TiCoGe (P-62m): setting the maximum atomic spin moment with the biaxial strain in the (0001) plane

Using PBE in VASP 6.6.1, we look for the biaxial strain in the (0001) plane that brings the maximum atomic spin moment of TiCoGe (P-62m) to 0.179 μB, with a tolerance of 0.010 μB. The available settings are limited to -1.5, -0.75, 0, +0.75 and +1.5 %.

The first run, at 0 %, gives 0.246 μB.

That is too high, and a single run doesn't tell us which way to go, so a second run is made at −1.5 %. It gives 0.106 μB.

Drawing a straight line through the last two results, we expect the target near −0.72 %. We take the closest available setting, −0.75 %, and get 0.174 μB.

The result is close enough to the target, so we are done after three runs.